The task: find among 11 crystals of space group P4_2/mnm one whose maximum zone-centre phonon frequency without LO shift is 560 cm⁻¹, within 30 cm⁻¹. I worked through the candidates one at a time with PBEsol in VASP.

Here is the volume per atom of each candidate, as found in earlier calculations.

```
candidate	volume per atom (Å³)
WSe2	20.93
NiO	10.81
BeO	7.16
CdSe	29.75
ZrO2	12.73
Ta2ZnO6	11.48
HfO2	12.34
TiS2	18.92
GaSb	30.21
ZnF2	11.66
ZnO	12.41
```

To pick the next candidate, I leaned on a pattern seen in earlier results for crystals of space group P4_2/mnm: where the volume per atom is larger, the maximum zone-centre phonon frequency without LO shift is mostly lower. The search opens with ZnF2, whose maximum zone-centre phonon frequency without LO shift turns out to be 506 cm⁻¹. The value is too low, so the next candidate has a smaller volume per atom: NiO, at 10.81 Å³, giving 579 cm⁻¹. This crystal fits the target of 560 cm⁻¹, and I stopped there after two runs.